At which strain along [001] under uniaxial stress does the band gap of YSc2GaN4 (C2/m) reach 0.277 eV, within 0.010 eV? Calculations with vdW-DF-cx in SIESTA 5.4.2 answer this. Before the calculations, each structure was relaxed with PBEsol. Sampling is restricted to -3.6, -2.4, -1.2 and 0 %, with nothing in between.

With 0 % as the starting point, the value is 0.422 eV. Too high: that was the outcome of the first run, made at the end of the available range. With the search now confined to one side, -1.2 % is tried next and gives 0.352 eV. A straight line through the last two runs reaches the target at about -2.5 %. The nearest available setting, -2.4 %, gives 0.271 eV. That meets the target of 0.277 eV: -2.4 %, with 0.271 eV, after three runs.